For Si (C2/m), the aim is a maximum zone-centre phonon frequency without LO shift of 538 cm⁻¹, within 2 cm⁻¹. The question is what biaxial strain in the (010) plane gets there, and LDA calculations in CP2K answer it. The calculations can only be run at a fixed set of settings: 0, +1.2, +2.4 and +3.6 %.

Starting at 0 %, the calculation gives 543 cm⁻¹.
With the first run at a limit of the range and its value too high, the remaining candidates all lie on one side. Trying +2.4 % next gives 518 cm⁻¹.
One result at 0 % is on one side of the target, one at +2.4 % on the other. A run at +1.2 % in between gives 531 cm⁻¹.
Neither 0 % nor +1.2 % lands within the tolerance, although these neighbouring settings give results on either side of 538 cm⁻¹. The nearer one is 0 %, with 543 cm⁻¹. Interpolating in a straight line, the target would be reached at about +0.5 %.